The minimum direct gap of 8 crystals of space group P6_3mc is calculated one candidate at a time, with r2SCAN+rVV10 in VASP 6.6.1, until one comes within 0.100 eV of 0.953 eV. The structures used here had been relaxed previously with a separate method, PBEsol. The candidates and their known mean atomic mass are listed below.

| candidate | mean atomic mass (u) |
|---|---|
| ZnS | 49 |
| AlGa2N3 | 35 |
| KCdSb | 91 |
| SiC | 20 |
| KZnSb | 75 |
| Al2GaN3 | 28 |
| KMgSb | 62 |
| KBeSb | 57 |

Previous results for crystals of space group P6_3mc show mean atomic mass and minimum direct gap varying in opposite directions in most cases, those with a higher mean atomic mass having a smaller minimum direct gap. This was used to direct the search.

For the first candidate, ZnS, the minimum direct gap comes out as 2.756 eV. Since the result is too high, KZnSb is chosen next for its higher mean atomic mass of 75 u. Its calculated value is 0.621 eV. The value falls short of the target. The next candidate therefore has a lower mean atomic mass: KMgSb, at 62 u, which gives 0.939 eV. This crystal is therefore the one sought.